Using PET-OMat-S in UPET, I looked for the strain along [100] under uniaxial stress at which the transverse strain of TaNbV2N4 (Pm) equals −0.18 % to within 0.04 %. Only the following settings could be computed: -1.5, -0.75, +0.75 and +1.5 %.

I began with −1.5 %, which gives 0.39 %. So far the value was too high. It is well established that a crystal that is stretched in one direction usually shrinks across it, so the next setting to try was −0.75 %, and it gave 0.19 %.

A straight line through the last two runs reaches the target at about +0.64 %. The nearest setting available is +0.75 %, and it gives −0.17 %. This is within the tolerance, so the search is over.